We want the density of Si11Ge (P-4m2) at 2.513 g/cm³, within 0.005 g/cm³, and need the biaxial strain in the (001) plane that gets us there. Method: PBE, program: VASP 6.6.1. The available settings are limited to 0, +1.2, +2.4 and +3.6 %, and the answer must be sought among these.

We started at 0 % and got 2.554 g/cm³. +2.4 % is the next setting to try, since the current value is too high and stretching a crystal usually lowers its density. It comes out at 2.480 g/cm³. Going by a linear estimate, about +1.3 %. The nearest setting is +1.2 %, giving 2.516 g/cm³. That is within the tolerance, so the search stops here after three runs.